Which biaxial strain in the (0001) plane brings the volume per atom of C (R-3m) to 9.252 Å³, within 0.040 Å³? rev-vdW-DF2 calculations in VASP give the answer. Runs are possible only at -1.2, 0, +1.2 and +2.4 %.

At 0 %, the first run gives 9.012 Å³. The value so far is too low. Since stretching a crystal usually gives it more volume, the next run uses +2.4 %, which gives 9.509 Å³. A straight line through the last two runs reaches the target at about +1.2 %. The nearest available setting, +1.2 %, gives 9.260 Å³. The result is within tolerance, which ends the search after three runs.